**Determination of the biaxial strain in the (0001) plane that sets the band gap of GaN (wurtzite)**

Target: a band gap of 1.581 eV for GaN (wurtzite), within 0.020 eV. Parameter: biaxial strain in the (0001) plane. Method: LDA in FLEUR. All calculations used geometries relaxed beforehand with PBEsol. Calculations are available only at the following settings: 0, +1, +2 and +3 %.

Run 1 at 0 % gives 1.948 eV. Run 1 was made at an extreme setting. Its result exceeds the target, which leaves the settings on one side as the only candidates. +1 % follows and yields 1.851 eV. The linear estimate is +3.8 %. The next run is therefore at +3 %, and it gives 1.571 eV. The deviation from the target is within the tolerance, which ends the search.

The following table lists all runs in chronological order.

| strain (%) | band gap (eV) |
|---|---|
| 0 | 1.948 |
| 1 | 1.851 |
| 3 | 1.571 |